### Finding the biaxial strain in the (010) plane that gives SrHfNi4Si4 (C2/m) a wanted in-plane stress

Question: at what biaxial strain in the (010) plane is the in-plane stress of SrHfNi4Si4 (C2/m) equal to 3.373 GPa, within 0.700 GPa? Method: MACE-MPA-0 calculations with MACE. Keep in mind that runs can be done at -3, -1.5, +1.5 and +3 % and nowhere in between.

At +3 %, the first result is 5.827 GPa.

So far the result is too high. We know that more stretching needs more tensile stress, so we move to −1.5 % and get −3.556 GPa.

A straight line through the last two runs reaches the target at about +1.8 %. The nearest available setting is +1.5 %, which gives 3.077 GPa.

That is close enough to 3.373 GPa, so we stop.